Searching among crystals that contain scandium for a wanted minimum direct gap

Target: a minimum direct gap of 1.326 eV, with a tolerance of 0.080 eV. Candidates: 11 crystals that contain scandium. Each is calculated in turn with PBEsol in VASP. We start from the formation energy of each candidate, known from earlier calculations:

```
candidate,formation energy (eV/atom)
ScBiO3 (R3c),-2.46
Sc2In2BN5 (R3m),-0.43
ScTiInSiO7 (P1),-2.85
LaScPbO4 (I4mm),-2.84
NaScTe2 (I4/mcm),-0.96
ScAl3N4 (P3m1),-1.51
Sc3InO6 (Cm),-3.08
LaSc2AlO6 (P-3m1),-3.16
Cs2ScAgCl6 (P-3m1),-1.85
SrSc2HfO6 (R32),-3.33
ScAgSe2 (R3m),-1.08
```

For crystals that contain scandium, earlier results show that the minimum direct gap is mostly smaller where the formation energy is higher. We let this guide the search. We start with ScAl3N4. Its minimum direct gap comes out as 3.015 eV. The last value is too high. A higher formation energy points to Sc2In2BN5, at −0.43 eV/atom, which gives 1.370 eV. The result is close enough to 1.326 eV, so we have found the crystal we were after.